**Screening of crystals of space group P3m1 for a chosen elastic constant C11**

Which of 9 crystals of space group P3m1 comes to an elastic constant C11 of 91.57 GPa, within 10.00 GPa? Calculations with PET-MAD-S 1.6 in UPET, made one candidate at a time, answer this.

I list below the mean nearest-neighbour distance of the candidates, as known from earlier calculations.

\begin{tabular}{lr}
\hline
candidate & mean nearest-neighbour distance (Å) \\
\hline
Ga2BSb2As & 2.35 \\
Si4GeSn & 2.41 \\
Mg2PBr & 2.57 \\
CsTiTlCl6 & 2.58 \\
MgSiN2 & 1.78 \\
Al2Ga3InN6 & 1.94 \\
AlGa7Sb4As4 & 2.51 \\
Si5SnC6 & 1.90 \\
CaZnCdSb2 & 2.87 \\
\hline
\end{tabular}

For crystals of space group P3m1, earlier results indicate that the elastic constant C11 is mostly lower where the mean nearest-neighbour distance is larger. I chose the candidates accordingly.

I began with CsTiTlCl6, which gave 30.79 GPa. With the result too low, a smaller mean nearest-neighbour distance was called for, and Si4GeSn (2.41 Å) came next, giving 132.94 GPa. A straight line through the last two results put the target at a mean nearest-neighbour distance of about 2.48 Å. Of the remaining candidates, AlGa7Sb4As4 came nearest (2.51 Å) and gave 102.79 GPa. From the last two results, a linear estimate pointed to a mean nearest-neighbour distance of about 2.55 Å. Among the remaining candidates, Mg2PBr was closest, with 2.57 Å, and its result was 98.26 GPa. The calculation for Mg2PBr gave 98.26 GPa, which meets the target of 91.57 GPa.